### Going through crystals that contain oxygen to hit a chosen volume per atom

Out of 12 crystals that contain oxygen, which one has a volume per atom of 12.6 Å³, within 0.2 Å³? We calculate volume per atom one candidate at a time with PBE in VASP. The table below gives the mean atomic mass for all candidates, known in advance.

```
candidate,structure,mean atomic mass (u)
MnZn5O6,P3m1,39.8
Si3SnO8,C2/m,27.6
ZrHf2GeO8,Pmm2,54.1
GeSn3Bi4O14,R-3m,67.7
Li3Ta2NbO9,P-3m1,41.3
LaYSc2O6,P-6m2,41.4
Hf2SiGeO8,Pm,48.8
La2ScAl3O9,Cmmm,36.5
SiGe3O8,Pmmm,31.2
CaTi2PbO6,I4mm,43.9
WMoO6,R-3m,47.0
Sr2RuPbO6,I4/m,58.0
```

In crystals that contain oxygen, the trend from earlier results is that the volume per atom is mostly larger where the mean atomic mass is higher. We'll let that guide the choice.

We begin with LaYSc2O6 and get a volume per atom of 14.5 Å³. Since the result is above the target, we pick SiGe3O8 with its lower mean atomic mass of 31.2 u. That gives 9.3 Å³. A linear estimate from the last two runs points to a mean atomic mass of around 37.7 u. So next is La2ScAl3O9, at 36.5 u, and the result is 10.6 Å³. Too low. Next is Li3Ta2NbO9, whose mean atomic mass is higher at 41.3 u, and it gives 12.5 Å³. That's within the tolerance of the target, so we have found our crystal.